**Step by step: reaching a chosen minimum direct gap in HgO (P3_221) by changing the biaxial strain in the (0001) plane**

Using PBE+D3(BJ) in VASP 6.6.1, we calculate the minimum direct gap of HgO (P3_221) at several settings of the biaxial strain in the (0001) plane, looking for the one that gives 1.29 eV within 0.01 eV. Runs are available at -1.5, -0.75, 0, +0.75 and +1.5 % and at no other settings.

Our starting point is -0.75 %, which gives 1.27 eV. The value is below the target, but a single run does not show the direction. A second run at -1.5 % gives 1.26 eV. From a linear estimate through the last two runs we get about +0.75 %, so we run at the nearest available setting, +0.75 %. It gives 1.33 eV. The runs at -0.75 % and +0.75 % fall on either side of the target. We therefore try 0 %, which lies between them, and get 1.29 eV. This lies within the tolerance, so we are done.